# Screening films that contain aluminium for a target ionisation energy

This workflow searches 14 films that contain aluminium for an ionisation energy of 4.696 eV, accepting results within 0.080 eV. Each candidate is calculated in turn with PBE in VASP.

The candidates and their band gap, as found in earlier calculations, are as follows.

```
candidate          crystal structure                     film  band gap (eV)
ScAlGa2O6(100)                     –  12 Å, Sc at the surface            3.3
Sc2AlN3(001)                    C2/m                   17.7 Å            0.7
Al2GaIn2Sb5(100)                Imm2                    4.5 Å            1.2
GaAlN2(11-20)                      –   8 Å, Ga at the surface            2.0
AlAs(110)                          –  12 Å, As at the surface            1.0
HfAlN2F(11-20)                 P-6m2                   11.6 Å            0.6
Al2BN3(100)                   Cmc2_1                    8.9 Å            2.7
AlInP2(11-20)                    R3m                    8.1 Å            1.5
HfAl2CdO6(11-20)               P-3m1                    5.1 Å            2.4
Al8SiGeC4(11-20)                   –   7 Å, Ge at the surface            0.3
Al2TeC(11-20)                    R3m                    7.3 Å            0.8
AlGaInAs3(100)                  Imm2                    8.3 Å            1.0
Al3GaSb3As(11-20)                R3m                   10.8 Å            0.6
LaAl2BiO6(100)                 I-42m                   10.7 Å            2.6
```

The choice of candidate is guided by earlier results for films that contain aluminium: in these, the band gap and ionisation energy mostly rise together, so a larger band gap points to a higher ionisation energy. First, LaAl2BiO6(100) is calculated, giving 6.080 eV. Too high. The next choice is AlAs(110), whose band gap of 1.0 eV is smaller, and it yields 5.326 eV. As the value exceeds the target, a crystal with a smaller band gap is chosen next. This is Al8SiGeC4(11-20), at 0.3 eV, and the result is 4.174 eV. The last result is short of the target, so the search moves to Al2TeC(11-20), which has a larger band gap (0.8 eV). It returns 4.678 eV. With this result inside the tolerance, the crystal sought has been found.